The task is to find the biaxial strain in its plane at which the band gap of Sb2Te2O (single layer) reaches 1.00 eV, within 0.01 eV. We answer it with PBE calculations in VASP. Calculations are available only at -1.5, -0.75, 0, +0.75 and +1.5 %, so the answer has to be chosen from among these settings.

The first run, at 0 %, gives 0.89 eV. This is too low, and with a single run it is not clear which way to go, so a second run is made at +1.5 %. It gives 1.00 eV. This is within the tolerance, so the search ends here after two runs.